The goal is to find, among 10 films with (110) faces, a crystal whose ionisation energy is 7.3 eV to within 0.1 eV. The ionisation energy was computed with revPBE in SIESTA 5.4.2, candidate by candidate. The crystal structures were relaxed beforehand with a different method, PBE. The table below lists the band gap of each candidate, as known from earlier calculations.

```
candidate      crystal structure                     film  band gap (eV)
Ca3BN3(110)               P4/mmm                   10.1 Å           1.08
K3Na2Cl5(110)                  –  11 Å, Na at the surface           4.18
Sc4InN5(110)              I4/mmm                    6.8 Å           1.04
K3Ag2Cl5(110)                  –  11 Å, Ag at the surface           2.54
KCl(110)                       –   11 Å, K at the surface           4.74
LaSO(110)                   Cmce                    5.4 Å           2.25
SiC(110)             zinc blende         13.9 Å, H-capped           1.73
TaBiO4(110)             I4_1/amd                    5.3 Å           3.04
TiSiO4(110)               I4_1md                    8.8 Å           2.26
Pb2SeS(110)               P4/mmm                   12.2 Å           1.27
```

What helps here is that, in earlier results for films with (110) faces, a larger band gap has mostly come with a higher ionisation energy. So the band gap can guide which one to check.

The first calculation is for Pb2SeS(110). It gives 4.4 eV.

Since the result is below the target, I picked a crystal with a larger band gap, TaBiO4(110) with 3.04 eV, and got 7.2 eV.

It's within the tolerance, so this is the one. Total: two runs.